At what biaxial strain in the (100) plane does the volume per atom of NaLaTi2O6 (I-42m) come to 11.78 Å³, within 0.03 Å³? To find out, we ran PBE calculations in VASP at several settings. Only the settings -2.4, -1.2, 0, +1.2 and +2.4 % are available for runs, so the search is limited to these.

The first run, at +1.2 %, gives 11.94 Å³. Our current value is too high. Physics points the way here: stretching a crystal usually gives it more volume. Following that, we moved to 0 % and obtained 11.76 Å³. The result is within the tolerance, which completes the search after two runs. By interpolation between the runs, exactly 11.78 Å³ corresponds to about +0.13 %.